**Searching crystals of space group P3m1 for a given maximum zone-centre phonon frequency without LO shift**

Among 13 crystals of space group P3m1, we are looking for one with a maximum zone-centre phonon frequency without LO shift of 203 cm⁻¹, within 8 cm⁻¹. We compute the maximum zone-centre phonon frequency without LO shift for one crystal after another, using Stillinger-Weber in LAMMPS.

Earlier calculations give us the bulk modulus of every candidate, as listed here:

| candidate | bulk modulus (GPa) |
|---|---|
| Hg6Te3Se2S | 48 |
| CdHg2Te2Se | 45 |
| Zn3CdTe3Se | 53 |
| ZnHg3Se2S2 | 65 |
| Hg4Te2SeS | 49 |
| Zn2CdHg3Te6 | 46 |
| Zn6Te3Se2S | 83 |
| HgCdTe2 | 42 |
| ZnCd7Se8 | 55 |
| Cd6Te3Se2S | 48 |
| ZnCdSe2 | 60 |
| Cd4TeS3 | 56 |
| Zn4TeS3 | 107 |

Earlier results for crystals of space group P3m1 show that those with a higher bulk modulus mostly have a higher maximum zone-centre phonon frequency without LO shift, and we use this to guide the choice.

1. Our first choice is ZnHg3Se2S2, and we get 412 cm⁻¹.
2. The result exceeds the target, so a lower bulk modulus is needed. HgCdTe2 has 42 GPa and gives 198 cm⁻¹.

This is the crystal we were looking for, so the search ends here.